The task is to find, among 9 crystals of space group R-3m, one with a maximum zone-centre phonon frequency without LO shift of 204 cm⁻¹ ± 20 cm⁻¹. Candidates are calculated one by one with r2SCAN+rVV10 in the unnamed plane-wave code.

The volume per atom of each candidate is known from earlier calculations. The table lists it.

| candidate | volume per atom (Å³) |
|---|---|
| Cu3AgO2 | 13.87 |
| PbBr2 | 35.16 |
| HgPbI4 | 39.08 |
| Sc2SnTe4 | 30.73 |
| Bi2Te2S | 31.83 |
| BaPbO2 | 23.66 |
| PbAs2Te2O2 | 21.10 |
| Pb2SeS | 27.55 |
| AgAu3O2 | 17.44 |

For crystals of space group R-3m, earlier results link volume per atom and maximum zone-centre phonon frequency without LO shift. A larger volume per atom usually comes with a lower maximum zone-centre phonon frequency without LO shift. The next candidate is chosen on this basis. AgAu3O2 goes first and gives 576 cm⁻¹. That is too high. The next candidate has a larger volume per atom. It is Bi2Te2S, at 31.83 Å³, and it gives 203 cm⁻¹. This crystal is the one sought. No further candidates need checking.